## On the biaxial strain in the (100) plane required for a given density of Ta4Co7Cu (C2/m)

The question considered here is which biaxial strain in the (100) plane gives Ta4Co7Cu (C2/m) a density of 12.716 g/cm³, to within 0.010 g/cm³. It is answered with EAM calculations carried out in LAMMPS. The set of settings at which calculations were possible is limited to -1, -0.5, 0, +0.5 and +1 %.

The first calculation, at +1 %, gives 12.576 g/cm³.

Given that the present result is too low, and given that stretching a crystal usually lowers its density, the appropriate next setting is +0.5 %. It gives 12.645 g/cm³.

On a linear estimate from the last two points, the target should be reached at roughly -0.01 %. At 0 %, the nearest setting available, the calculation gives 12.715 g/cm³.

The result is therefore within the tolerance, and the search concludes.